# Searching over the biaxial strain in its plane for a chosen film height of PtSeS (single layer)

At what biaxial strain in its plane does PtSeS (single layer) get a film height of 2.68 Å, within 0.02 Å? Calculations with CHGNet 0.3.0 in the chgnet package answer that. Runs were only possible at 0, +1.2, +2.4 and +4.8 %, so the answer is limited to those points.

A first run at 0 % yields 2.73 Å.

With the first run at the end of the range already too high, the search could only move one way. Running +2.4 % gave 2.58 Å.

Based on a straight line through the previous two runs, about +0.8 % should do it. Running at +1.2 %, the nearest option, gives 2.65 Å.

Since 0 % and +1.2 % are adjacent settings and their results straddle 2.68 Å without either landing within tolerance, there is nothing more to try. The nearest is +1.2 %, giving 2.65 Å. Drawing a straight line between the two gives about +0.7 %.